**Tuning the minimum direct gap of AlGaInP3 (P3m1) through the biaxial strain in the (0001) plane**

Calculations with PBEsol in VASP 6.6.1 are used to find the biaxial strain in the (0001) plane at which the minimum direct gap of AlGaInP3 (P3m1) comes to 0.89 eV, within 0.01 eV. The available runs cover 0, +1, +2 and +3 % and nothing in between.

The search opens at 0 %, where the result is 1.06 eV.

An extreme setting was tried first, and the result was too high. The settings on the far side of it do not exist, so the search turns to +2 %. This run gives 0.89 eV.

The value meets the target of 0.89 eV within the tolerance. The search is complete after two runs.